## Setting the strain normal to the plane of CoSi2 (fluorite) by biaxial strain in the (001) plane

Target: a strain normal to the plane of 2.43 % for CoSi2 (fluorite), within 0.20 %. Setting: biaxial strain in the (001) plane. Method: LDA in VASP. The available settings are limited to -2, -1, +1 and +2 %.

First up is +2 %, giving -2.15 %. So far the result is too low, and a crystal that is stretched in a plane usually gets thinner across it. That points to +1 %, and the run there gives -1.12 %. Using a straight line through the two latest runs, the estimate is about -2.4 %. The nearest setting available is -2 %. Result: 2.54 %. This result is within tolerance, and the search is done.